## Finding the biaxial strain in the (001) plane that gives ZnSe (rock salt) its wanted volume per atom

The task: find the biaxial strain in the (001) plane that gives ZnSe (rock salt) a volume per atom of 19.68 Å³, within 0.03 Å³. We use HSE03 in the unnamed plane-wave code. Only the settings 0, +1, +2 and +3 % are available for a run, and the search stays within them.

At +1 %, the first calculation yields 19.23 Å³. The current result is too low. Since stretching a crystal usually gives it more volume, the next run moves to +3 %, which gives 19.70 Å³. That is close enough to the target of 19.68 Å³, and the search ends here.